### Screening films with (11-20) faces for a given ionisation energy

Among 11 films with (11-20) faces, one with an ionisation energy of 5.04 eV, within 0.07 eV, is sought. Calculations use WC in SIESTA 5.4.2, for one candidate at a time. A separate relaxation with PBE gave the crystal structures used here. The band gap of each candidate is known from earlier calculations. The values are listed below.

| candidate | crystal structure | film | band gap (eV) |
|---|---|---|---|
| Ga2InAs3(11-20) | P3m1 | 6.3 Å | 0.442 |
| Ca2ClF3(11-20) | R3m | 7.8 Å | 5.533 |
| In2CO(11-20) | R3m | 3.7 Å | 0.452 |
| TiSiC2(11-20) | P3m1 | 6.4 Å | 0.843 |
| GaAlAs2(11-20) | R3m | 12.2 Å | 0.995 |
| CdZnS2(11-20) | R3m | 4.0 Å | 2.693 |
| KCaCO3F(11-20) | P-6m2 | 7.7 Å | 4.221 |
| AlGa2N3(11-20) | P3m1 | 9.5 Å | 1.786 |
| Li2TaNbO6(11-20) | R-3 | 5.2 Å | 3.518 |
| SiGe3Sn2(11-20) | P3m1 | 6.4 Å, H-capped | 1.137 |
| MgCd2Te2Se(11-20) | P3m1 | 4.5 Å | 2.490 |

In earlier results for films with (11-20) faces, the band gap and the ionisation energy mostly rise together. A larger band gap thus points to a higher ionisation energy. This guides the choice. The search begins with Li2TaNbO6(11-20), which gives an ionisation energy of 6.61 eV. This lies above the target. We therefore try Ga2InAs3(11-20), whose band gap is smaller, at 0.442 eV. Its result is 4.96 eV. The last two results suggest, on a straight line, a band gap of about 0.591 eV. So In2CO(11-20) comes next, with 0.452 eV. It gives 4.98 eV. This is the crystal that was looked for. The search took three runs.